With PBEsol in ABINIT 10.8.3, 15 crystals of space group P4/mmm that contain nitrogen are calculated one at a time until a lattice parameter a within 0.010 Å of 2.984 Å is found. The mean atomic mass of each candidate is already known and is listed below.

| candidate | mean atomic mass (u) |
|---|---|
| Hf3TaN4 | 96.6 |
| Al5GaN6 | 24.1 |
| Zr4CN3 | 52.4 |
| YScN2 | 40.5 |
| CsWN2F | 72.8 |
| YAl5N6 | 25.7 |
| ScHfN2 | 62.9 |
| Ti3NbN4 | 36.6 |
| Al5InN6 | 27.8 |
| HfTaCN | 96.4 |
| TiCrN2 | 32.0 |
| Ti4CN3 | 30.7 |
| CrMoN2 | 44.0 |
| ScGaN2 | 35.7 |
| ScAlN2 | 25.0 |

Within crystals of space group P4/mmm that contain nitrogen, the mean atomic mass and the lattice parameter a have so far tended to rise together, those with a higher mean atomic mass mostly having a larger lattice parameter a. This informs the selection.

1. Candidate 1: YScN2. Result: 3.315 Å.
2. Too high. Moving to a lower mean atomic mass, the search takes Al5GaN6, whose mean atomic mass is 24.1 u, and obtains 2.882 Å.
3. The last two results, taken on a straight line, point to a mean atomic mass of about 28.0 u. The next candidate is therefore Al5InN6 (27.8 u), giving 2.964 Å.
4. Since the value lies below the target, Ti4CN3 is chosen for its higher mean atomic mass of 30.7 u. Its result is 2.987 Å.

The result matches the target of 2.984 Å, so this crystal is the one looked for, found after four runs.